# A search of crystals that contain sodium for a given shear modulus

Which of 11 crystals that contain sodium has a shear modulus of 15.3 GPa, within 1.0 GPa? The shear modulus is calculated with PBEsol in VASP, one candidate at a time. The table lists the formation energy of each candidate from earlier calculations.

| candidate | formation energy (eV/atom) |
|---|---|
| NaIn3Sb2Te2 (P-4m2) | -0.282 |
| NaZn2TlF6 (Pmm2) | -2.266 |
| Cs2NaScF6 (Fm-3m) | -3.341 |
| Na3Au (Fm-3m) | -0.120 |
| NaLiN2O6 (R-3) | -1.081 |
| Na2Be3S4 (P-6m2) | -0.937 |
| NaCrS2 (P-3m1) | -0.945 |
| Na2LiCo3O6 (C2/m) | -1.443 |
| Na4MgCdCl8 (P2/m) | -1.703 |
| NaInTe2 (R-3m) | -0.514 |
| NaAlCd2Te4 (I-42m) | -0.482 |

Earlier results for crystals that contain sodium show that a higher formation energy mostly goes with a lower shear modulus. This guides the choice among these candidates. Na2LiCo3O6 is calculated first and gives 91.3 GPa. Above target. We move to a higher formation energy and calculate Na3Au, at -0.120 eV/atom. This gives 7.5 GPa. By a linear estimate, the target corresponds to a formation energy of about -0.243 eV/atom. Among those left, NaIn3Sb2Te2 (-0.282 eV/atom) is closest. The calculation gives 8.6 GPa. The value falls short. A lower formation energy should help, so NaInTe2 (-0.514 eV/atom) is next. It gives 17.6 GPa. Drawing a straight line through the last two points gives a formation energy near -0.455 eV/atom. NaAlCd2Te4, at -0.482 eV/atom, is the nearest remaining choice. It yields 9.6 GPa. The range from -0.514 eV/atom to -0.482 eV/atom is where the wanted formation energy should lie. That range follows from the results so far and the rule that guided the search. It contains no untried candidate. The closest result was 17.6 GPa, for NaInTe2. The search ends here without a match.